For MnFeNiPt (P4mm), the aim was to find the biaxial strain in the (110) plane at which the density of states near the Fermi level reaches 0.857 states/eV per atom, to within 0.004 states/eV per atom. The calculations were made with PBEsol in GPAW. The calculations can only be carried out at -2.4, -1.6, -0.8 and 0 %, so the answer is limited to these settings.

The first run, at 0 %, gave 0.778 states/eV per atom. -1.6 % was tried next, because the first run, made at the end of the range of settings, gave a value that was too low and left candidates on one side only. It gave 0.823 states/eV per atom.

The last two runs, joined by a straight line, suggest about -2.81 %. At -2.4 %, the nearest setting available, the result was 0.859 states/eV per atom. As this is within the tolerance, no further runs were needed. The search took three runs in total.